Question: which of 11 crystals of space group R-3 that contain oxygen has a volume per atom of 10.820 Å³, within 0.300 Å³? The volume per atom is calculated with SevenNet-0+D3(BJ) in SevenNet, one candidate at a time.

Known beforehand is the mean atomic mass of every candidate:

| candidate | mean atomic mass (u) |
|---|---|
| ZnGeO3 | 37.20 |
| Li8GeO6 | 14.94 |
| Ba2LaTaO6 | 69.05 |
| Ba2TaBiO6 | 76.06 |
| KSbO3 | 41.77 |
| La2ScAlO6 | 44.58 |
| LiTaO3 | 47.18 |
| AgSbO3 | 55.53 |
| Sc4Ti3O12 | 27.13 |
| Li8PbO6 | 23.91 |
| Li8SnO6 | 18.01 |

Earlier results for crystals of space group R-3 that contain oxygen show that those with a higher mean atomic mass mostly have a larger volume per atom. This guides the choice.

For Li8SnO6, the first candidate, the volume per atom is 8.648 Å³.

The value falls short of the target, so the choice moves to a higher mean atomic mass. ZnGeO3 (37.20 u) gives 10.135 Å³.

A linear estimate puts the target at a mean atomic mass of about 46.04 u. LiTaO3, at 47.18 u, is the nearest remaining candidate and gives 11.115 Å³.

This crystal meets the target 10.820 Å³, and the search ends.